## Pressure required for a given lattice parameter c in Ti3WO8 (P2/m)

The search determines the pressure at which the lattice parameter c of Ti3WO8 (P2/m) reaches 9.2099 Å to within 0.0060 Å, using PBEsol calculations in SIESTA. Results are available solely for 0, 2.5, 5 and 7.5 GPa.

A first calculation at 0 GPa yields 9.3360 Å. With the current value too high, the search moves to 2.5 GPa, because pressure usually shortens the lattice parameters. This setting gives 9.2980 Å. A linear estimate places the target at about 8.3 GPa. The run at the nearest setting, 7.5 GPa, yields 9.2098 Å. The target of 9.2099 Å is thus met within the tolerance.